We seek the biaxial strain in the (100) plane at which FeCoNi (I4mm) has a volume per atom of 10.95 Å³. A deviation of 0.03 Å³ is accepted. The volume per atom is calculated with EAM, using LAMMPS 22 Jul 2025. Only the settings -2, -1, 0, +1 and +2 % can be computed. Values between them are not available.

We begin at 0 %. The result is 11.20 Å³.

The current value is too high. We recall that stretching a crystal usually gives it more volume. This points to -1 % as the next setting, and the calculation gives 11.07 Å³.

A linear estimate from the last two results points to about -1.9 %. We take the closest setting, -2 %, and obtain 10.96 Å³.

The result is close enough to 10.95 Å³. The search is complete after three runs.